Suppose we need the density of ZrHfCo4Si4 (Cmmm) to be 7.51 g/cm³, within 0.01 g/cm³. We find the share of Co replaced by Ni that achieves this by calculating with MACE-MPA-0 in MACE at one setting after another. Keep in mind that the search is limited to the settings 0, 25, 50, 75 and 100 %, because runs can only be carried out at these.

The first run, at 50 %, gives 7.54 g/cm³.

That is higher than we want. One run alone does not show which way the setting should change, so a second run follows at 0 %, giving 7.58 g/cm³.

Since the result moved further from the target, we switch to the other side and run at 75 %, which yields 7.51 g/cm³.

That is close enough to the target of 7.51 g/cm³, and no further runs were needed. In total the search took three runs.